Finding the pressure that sets the density of ScIn2AsP2 (P-6m2)

This search looks for the pressure at which the density of ScIn2AsP2 (P-6m2) comes to 4.673 g/cm³, within 0.020 g/cm³. Each run uses PBE+D3(BJ) in GPAW. Only the values 0, 1.5, 3 and 4.5 GPa can be sampled in the calculations.

At 0 GPa, the first run gives 4.222 g/cm³. The value is too low at this point. We moved to 1.5 GPa, since pressure raises the density. The new value is 4.411 g/cm³. From a straight line through the last two points, the target lies at about 3.6 GPa. The run at 3 GPa gives 4.556 g/cm³. The last two runs, joined by a straight line, point to about 4.2 GPa. At 4.5 GPa, the nearest available setting, the result is 4.680 g/cm³. This is within the tolerance of the target. The search ends here.

The following table gives all runs above, in the sequence in which they were made.

```
pressure (GPa)  density (g/cm³)
0                         4.222
1.5                       4.411
3                         4.556
4.5                       4.680
```